We want the mean nearest-neighbour distance of CuW (P4/mmm) to come to 2.5967 Å, give or take 0.0040 Å, by changing the biaxial strain in the (001) plane. Each run is a calculation with PET-OMAD-S in UPET 0.3.1. Only the following settings are available for runs: -3, -2, -1 and 0 %.

The first run, at 0 %, gives 2.6211 Å.

At this stage the value is too high. Physics helps with the next step: stretching a crystal usually moves its atoms apart. We therefore choose -2 %, which gives 2.5685 Å.

The linear estimate from the last two runs is about -0.9 %. The nearest setting we can use is -1 %, and it yields 2.5947 Å.

This result is close enough to the target of 2.5967 Å, and we stop here after three runs.